**Among crystals of space group Pmm2, a crystal with the wanted longitudinal speed of sound**

We search 10 crystals of space group Pmm2 for a longitudinal speed of sound of 6.573 km/s, within 0.100 km/s, and calculate the longitudinal speed of sound for one candidate at a time with MACE-MPA-0 in MACE.

For every candidate, the mean atomic mass is already known. The table shows these values.

| candidate | mean atomic mass (u) |
|---|---|
| Ni2AgAu | 105.6 |
| ZnCdSeS | 72.2 |
| B4SbAsP2 | 37.7 |
| TaPtIrW | 188.0 |
| MnNi6Pt | 75.3 |
| BaSrZr2O6 | 50.3 |
| ZrHfNb2N4 | 63.9 |
| Si3GeSnC3 | 39.0 |
| ZrPtSiGe | 96.8 |
| MgZnHg2Se4 | 100.8 |

Earlier results for crystals of space group Pmm2 show that those with a higher mean atomic mass mostly have a lower longitudinal speed of sound. I use this to guide the choice.

1. The search opens with Ni2AgAu, which gives 3.973 km/s.
2. The value falls short of the target. We therefore try B4SbAsP2, which has a lower mean atomic mass of 37.7 u, and obtain 7.354 km/s.
3. A linear estimate from the last two results points to a mean atomic mass of about 53.4 u. BaSrZr2O6 comes closest among those left, with 50.3 u, and gives 6.604 km/s.

The result falls within the tolerance, so this is the crystal the search is after.